The aim was to find the biaxial strain in the (0001) plane at which the volume per atom of Zn2TeSe (P3m1) reached 26.23 Å³, within 0.05 Å³. This was determined by calculations with Stillinger-Weber in LAMMPS 22 Jul 2025. Only the settings 0, +1, +2 and +3 % were open to calculation.

The search began at 0 %, where the calculation gave 25.64 Å³. The value so far was too low. Since stretching a crystal usually gives it more volume, the next run used +2 %, which gave 26.25 Å³. The target of 26.23 Å³ was thereby met within the tolerance, and the search ended after two runs.